# Matching a required work function within a set of films that contain aluminium

Which of 11 films that contain aluminium reaches a work function of 4.861 eV within 0.030 eV? I address this with PBE calculations in GPAW, one candidate after another. For each candidate, earlier calculations provide the mean nearest-neighbour distance, which I list below.

| candidate | crystal structure | film | mean nearest-neighbour distance (Å) |
|---|---|---|---|
| ScZnAlPd(110) | F-43m | 6.8 Å | 2.673 |
| Al6GaIn(100) | – | 13 Å, In at the surface | 2.838 |
| TiAl6Mo(010) | C2/m | 5.7 Å | 2.666 |
| Ti2AlAs(100) | Imm2 | 3.4 Å | 2.581 |
| AlGa2Co3(110) | – | 12 Å, Al at the surface | 2.460 |
| Al2Ni(001) | Immm | 4.0 Å | 2.616 |
| AlCuTe2(11-20) | R-3m | 6.0 Å | 2.734 |
| AlGeAsSe(110) | P4/mmm | 13.7 Å | 2.638 |
| SrAl4(100) | I4/mmm | 4.5 Å | 2.832 |
| TaAl(11-20) | WC type | 5.9 Å | 2.753 |
| Al2CuAgAu(001) | – | 9 Å, Au at the surface | 2.571 |

Earlier results for films that contain aluminium show that those with a larger mean nearest-neighbour distance mostly have a smaller work function. I use this trend to guide the choice of the next candidate.

For the first candidate, Ti2AlAs(100), the calculation gives 3.998 eV.

The result falls short of the target. I therefore choose AlGa2Co3(110), whose mean nearest-neighbour distance is smaller at 2.460 Å, and obtain 4.867 eV.

This crystal matches the target of 4.861 eV within the tolerance, so it is the one I was looking for. The search took two runs.